Here we search 12 crystals of space group Pm for an effective hole mass of 0.348 mₑ, allowing 0.030 mₑ. The calculations use LDA in GPAW and treat one candidate at a time. All structures had first been relaxed with PBE+D3(BJ), and the calculations were then done on those structures. Before starting, it helps to recall the band gap of the candidates, known from earlier calculations:

| candidate | band gap (eV) |
|---|---|
| W3MoSe4S4 | 0.65 |
| ZrHf3Se3S5 | 0.33 |
| Bi4SeS3Cl4 | 1.55 |
| LuNbP2I2 | 0.98 |
| Mo4TeSe6S | 0.54 |
| Sb4Te3Se3 | 0.50 |
| Sb8Te4SeS7 | 0.42 |
| PtSnSeS3 | 0.37 |
| Hf4SeS7 | 0.61 |
| Bi4Se3SCl4 | 1.54 |
| Ga3InSe4 | 0.34 |
| W2Mo2Se5S3 | 0.67 |

Among crystals of space group Pm, a larger band gap has mostly gone together with a larger effective hole mass in earlier results. This helps us decide which candidate to try next.

The calculation for Sb8Te4SeS7 comes first and gives 0.522 mₑ. That lies above the target, so we look for a smaller band gap. The choice is ZrHf3Se3S5, whose band gap is 0.33 eV, and the result is 0.273 mₑ. From a linear estimate based on the last two runs, the target should lie at a band gap near 0.36 eV. The closest candidate left is PtSnSeS3, with 0.37 eV. Its result is 0.335 mₑ. That matches the target of 0.348 mₑ, so this is the crystal we wanted, and the search is complete after three runs.